The question here is which of 16 crystals that contain aluminium has a longitudinal speed of sound of 10.985 km/s, within 0.300 km/s. We calculate the longitudinal speed of sound one candidate at a time, with PET-OMat-S+D3(BJ) in UPET.

To guide the choice, here is the known mean atomic mass of each candidate.

| candidate | mean atomic mass (u) |
|---|---|
| AlGa4As5 (I-4) | 68.05 |
| Al3CuP2Se2 (P-4m2) | 45.55 |
| InAlSb2 (R3m) | 96.33 |
| AlGaIn4As3P3 (Cm) | 72.81 |
| SrAlInS4 (Ama2) | 51.09 |
| AlN (NiAs type) | 20.49 |
| Al2Ga5InP8 (Cm) | 47.82 |
| Al3SbAs2 (C222_1) | 58.76 |
| Al2Ga2BP5 (R3m) | 35.91 |
| ZnAlGaSe4 (I-4) | 68.28 |
| ScAl5N6 (C2/m) | 21.99 |
| AlIn3Sb3As (R3m) | 101.46 |
| Al5B2P7 (Imm2) | 26.67 |
| InAlN2 (P3m1) | 42.45 |
| YAlInN3 (P2_1) | 45.45 |
| YAlIn2N4 (Ama2) | 50.19 |

In earlier results for crystals that contain aluminium, the longitudinal speed of sound was mostly lower where the mean atomic mass was higher. We use that to pick the next candidate.

The first candidate is AlGaIn4As3P3, and its longitudinal speed of sound comes out at 4.654 km/s. Since we fell short, the next choice is AlN, with a lower mean atomic mass of 20.49 u. Its result is 11.155 km/s. This is the crystal we were looking for, and the search ends here.